This entry records the search for the pressure at which the minimum direct gap of N (Immm) reaches 9.1 eV, within 0.1 eV. Each run is an HSE06+D3 calculation performed in VASP 6.6.1. Calculations are available only at the following settings: 0, 1.5, 3 and 6 GPa.

A first calculation at 0 GPa returns 9.7 eV. At the extreme setting used first, the value was too high. This leaves only the settings on one side to be tried. The run at 1.5 GPa gives 9.5 eV. The change went the right way but fell short of the target. The setting is therefore moved further, to 3 GPa, where the result is 9.3 eV. The direction of the last step was correct, but its size was too small. Continuing in the same direction, the run at 6 GPa gives 9.1 eV. This is close enough to the target of 9.1 eV to satisfy the tolerance. The search therefore ends, having required four runs.